**Finding the biaxial strain in the (001) plane that gives ZrHfO4 (P-4m2) the wanted band gap**

The question here is at which biaxial strain in the (001) plane the band gap of ZrHfO4 (P-4m2) reaches 4.39 eV, within 0.03 eV. We answer it with rev-vdW-DF2 calculations in CP2K 2026.2. Runs can only be done at the following settings: -1.2, 0, +1.2 and +2.4 %.

Starting at 0 %, we get 4.32 eV. That falls short of the target. To see which way to go we need a second run, at +1.2 %, and it gives 4.08 eV.

Moving the other way, the run at -1.2 % gives 4.39 eV. With that, the result is inside the tolerance and no further runs are needed.